A crystal with a set minimum direct gap among crystals that contain calcium

11 crystals that contain calcium are candidates. Target minimum direct gap: 2.4 eV, within 0.1 eV. Each is calculated in turn with DD-RSH-CAM in VASP. Relaxation of the structures was done earlier, with r2SCAN. Mean atomic mass is known for all candidates and listed here:

| candidate | structure | mean atomic mass (u) |
|---|---|---|
| SrCa2S3 | P-3m1 | 43.99 |
| SrCa2Se3 | P-3m1 | 67.45 |
| Ca2ZnO3 | P-3m1 | 32.26 |
| SrCa2Sb2 | P-3m1 | 82.26 |
| Ca2SeS | R-3m | 47.80 |
| Ca2SeS | P-4m2 | 47.80 |
| SrCa2P2 | P-3m1 | 45.94 |
| CaMoO4 | I4_1/a | 33.34 |
| SrCa2Te3 | P-3m1 | 91.76 |
| Ca2MgO3 | P-3m1 | 25.41 |
| Ca2CdO3 | P-3m1 | 40.09 |

Among crystals that contain calcium, a higher mean atomic mass has mostly gone with a smaller minimum direct gap in earlier results. The choice follows this. Ca2CdO3 first: 5.5 eV. To bring the result down, SrCa2Sb2 was tried, having a higher mean atomic mass of 82.26 u. It gives 2.4 eV. This crystal lies within tolerance of the target, and the search is complete.